Finding the isotropic strain that gives AlN (wurtzite) a target pressure

I wanted to find the isotropic strain at which AlN (wurtzite) has a pressure of -9.92 GPa, give or take 0.60 GPa, and used PBEsol in the unnamed code to get there. I can only run the calculations at +0.6, +1.2, +1.8, +2.4 and +3 %, so the answer has to come from one of those settings.

My first run was at +3 %, which gives -14.98 GPa. So far the value is too low. We know that compressing the lattice raises the pressure, so the next setting I tried was +1.8 %. It gave -9.69 GPa. That falls inside the tolerance, and the search took two runs in total. An interpolation between the runs puts the exact value of -9.92 GPa at about +1.852 %.